Search among films that contain sulfur for a specified electron affinity

Among 12 films that contain sulfur, the one with an electron affinity of 3.72 eV, within 0.10 eV, was sought. The electron affinity was calculated for one candidate at a time at the PBEsol level with CP2K. The atomic positions and cell parameters had been optimized with r2SCAN before these calculations were performed.

The following table lists the candidates together with their band gap, taken from earlier calculations.

```
candidate           crystal structure    film  band gap (eV)
ZnCd2Hg3Te3S3(010)                 Cm  19.5 Å          0.147
MgZn4S5(11-20)                    R3m   5.8 Å          2.647
Zn4SeS3(11-20)                   P3m1   3.8 Å          3.065
Ga4CdBi4S(010)                    R3m   8.9 Å          0.496
Cd2SeS(11-20)                    R-3m   3.9 Å          1.031
Ca2SF2(10-11)                   P-3m1   9.0 Å          1.238
OsS2(001)                        Pa-3  11.2 Å          0.465
Zn3TeSeS(100)                    Imm2   6.1 Å          1.439
KLuS2(11-20)                     R-3m   4.0 Å          2.882
CuAgS(010)                       Pnma   4.0 Å          2.346
Zn3SeS2(11-20)                   P3m1   7.7 Å          2.181
TiSnS4(110)                      Imma   7.5 Å          0.607
```

Among films that contain sulfur, a larger band gap has been found in earlier results to go mostly with a smaller electron affinity, and the selection was guided accordingly.

A value of 2.41 eV was obtained for the first candidate, KLuS2(11-20). This result is too low, so a crystal with a smaller band gap was chosen next: Zn3SeS2(11-20), whose band gap is 2.181 eV. It gave 3.73 eV. Since this result lies within the tolerance, the search was concluded with this crystal.